The search looks among 12 crystals with the rock-salt structure that contain sulfur for one with an elastic constant C11 of 118.5 GPa, to within 6.0 GPa. Candidates are calculated one after the other with PET-OMAD-S in UPET 0.3.1.

The table below lists the volume per atom of every candidate, taken from earlier calculations.

```
candidate,volume per atom (Å³)
CaS,22.343
GeS,19.038
LaS,24.694
ZrS,17.219
BaS,31.940
ZnS,15.795
ScS,17.023
SrS,26.592
CdS,19.727
YS,20.319
LuS,18.762
PbS,25.738
```

Among crystals with the rock-salt structure that contain sulfur, a larger volume per atom has mostly gone with a lower elastic constant C11 in earlier results, and the search uses this as a guide.

The calculation for CdS, the first candidate, gives 133.9 GPa. To bring the value down, a crystal with a larger volume per atom is chosen: YS, at 20.319 Å³. It gives 244.8 GPa. With YS, the value moved the wrong way despite the rule of thumb, showing that the volume per atom alone does not decide the outcome. The search continues from here. To bring the value down, a crystal with a larger volume per atom is chosen: SrS, at 26.592 Å³. It gives 117.0 GPa. Since the value is within the tolerance, this crystal is the answer, and no further crystals need to be checked.